This section searches 10 crystals that contain aluminium for a minimum direct gap of 1.19 eV within 0.10 eV, calculating one candidate at a time with r2SCAN in the unnamed code. The geometries on which these values rest were obtained by relaxation with PBE.

The candidates are listed below with their mean atomic mass, which is known beforehand.

\begin{tabular}{lr}
\hline
candidate & mean atomic mass (u) \\
\hline
GaAlN2 (Cm) & 31 \\
LuAl3O6 (R3) & 35 \\
Al3In2BN6 (Cm) & 34 \\
GaAlSb2 (Cm) & 85 \\
GaAlAs2 (Cm) & 62 \\
LaTa2AlS8 (Cm) & 65 \\
Al2GaN3 (Cm) & 28 \\
GaAlP2 (Cm) & 40 \\
Al2AsP (Cm) & 40 \\
Sc3Al2N5 (Immm) & 26 \\
\hline
\end{tabular}

Within crystals that contain aluminium, those with a higher mean atomic mass have in earlier results mostly shown a smaller minimum direct gap. The next candidate is chosen with this in mind.

1. Starting with Al2GaN3, one obtains 3.72 eV.
2. This is too high, so a crystal with a higher mean atomic mass is taken next: GaAlAs2, with a mean atomic mass of 62 u. It gives 1.28 eV.

The crystal thus meets the target of 1.19 eV, and no further candidate is examined.